At what share of Co replaced by Pd does the volume per atom of Co4N (Pm-3m) come to 12.5 Å³ within 0.2 Å³? I determined this with PBE calculations in VASP. The available runs cover 0, 37.5, 50, 75 and 100 % and nothing in between.

The first run, at 100 %, gives 14.0 Å³. My first run used a setting at one end of the available range, and the value came out too high. That left only the settings on one side. I ran 75 % next, and it gave 13.1 Å³.

From a straight line through the last two runs I expect the target near 58 %, so I go to 50 %, the closest available. The result is 12.1 Å³. I found no setting that works. 50 % and 75 % are neighbouring settings, and the target of 12.5 Å³ lies between their results, but neither result is within the tolerance. The closer one is 50 %, at 12.1 Å³. A straight line between the two results reaches the target at about 60 %.